Calculations with PBE, performed in the unnamed plane-wave code, are used to determine the biaxial strain in the (010) plane at which MnNi2Pt (Pmm2) attains a volume per atom of 12.61 Å³, to within 0.01 Å³. The set of settings at which calculations were possible is limited to -2.4, -1.6, -0.8 and 0 %.

A first run is made at 0 %, giving 12.70 Å³. Given that the present result is too high, and given that stretching a crystal usually gives it more volume, the appropriate next setting is -1.6 %. It gives 12.51 Å³. The last two results, joined by a straight line, indicate a setting of about -0.76 %. The next run uses the closest available value, -0.8 %, and gives 12.61 Å³. This value meets the target of 12.61 Å³ within the tolerance, so no further runs are required.